For AlAgTe2 (I-42d), I determine with HSEsol calculations in VASP 6.6.1 the biaxial strain in the (100) plane at which the minimum direct gap comes to 2.04 eV within 0.01 eV. Before these calculations, I relaxed the crystal structures with a different method, HSE06. Calculations were feasible at -3, -1.5, 0, +1.5 and +3 % and at no other setting.

I begin at 0 %, where I find 1.97 eV. This is too low, and a single run does not show which direction to take, so I run a second calculation at −3 %. It gives 2.04 eV. The result agrees with 2.04 eV within the tolerance, which concluded the search. In total I made two runs.